**Choosing the strain along [0001] under uniaxial stress that gives CoIr (R-3m) a target transverse strain**

In this exercise we ask at which strain along [0001] under uniaxial stress the transverse strain of CoIr (R-3m) reaches -0.21 %, within 0.04 %. We answer it with PBEsol calculations in VASP 6.6.1. The available settings are limited to -2.4, -1.2, +1.2 and +2.4 %.

We start at +2.4 %. The result is -0.37 %. The value so far is too low. Since a crystal that is stretched in one direction usually shrinks across it, the next setting should be -1.2 %. It gives 0.21 %. Drawing a straight line through the last two points, we expect the target near +1.4 %. We run the closest setting, +1.2 %, and get -0.20 %. This meets the target of -0.21 % within the tolerance, which took three runs in all.